The maximum zone-centre phonon frequency without LO shift of crystals of space group I-42d that contain arsenic and a search for a target value

The question here is which of 13 crystals of space group I-42d that contain arsenic has a maximum zone-centre phonon frequency without LO shift of 287.17 cm⁻¹, within 7.00 cm⁻¹. The maximum zone-centre phonon frequency without LO shift is calculated one candidate at a time with PBEsol in VASP.

For each candidate, the mean nearest-neighbour distance has been calculated before, and the values are given in the table below.

| candidate | mean nearest-neighbour distance (Å) |
|---|---|
| MgSiAs2 | 2.4250 |
| BeSiAs2 | 2.2746 |
| ZnGeAs2 | 2.4405 |
| MgSnAs2 | 2.6160 |
| In2BiAs | 2.7157 |
| GaAlAs2 | 2.4558 |
| MgGeAs2 | 2.4824 |
| ZnSnAs2 | 2.4953 |
| Ga2AsP | 2.3812 |
| ZnSiAs2 | 2.3879 |
| CdGeAs2 | 2.4945 |
| GePbAs2 | 2.5719 |
| CaSiAs2 | 2.4911 |

For crystals of space group I-42d that contain arsenic, previous calculations suggest that a larger mean nearest-neighbour distance usually goes together with a smaller value of the maximum zone-centre phonon frequency without LO shift. The search made use of this trend. The first candidate is BeSiAs2, and its maximum zone-centre phonon frequency without LO shift comes out as 558.64 cm⁻¹. This is too high, so the next candidate has a larger mean nearest-neighbour distance: MgSnAs2, with 2.6160 Å. It gives 284.21 cm⁻¹. This matches the target of 287.17 cm⁻¹ within the tolerance, so the search among the crystals ends here.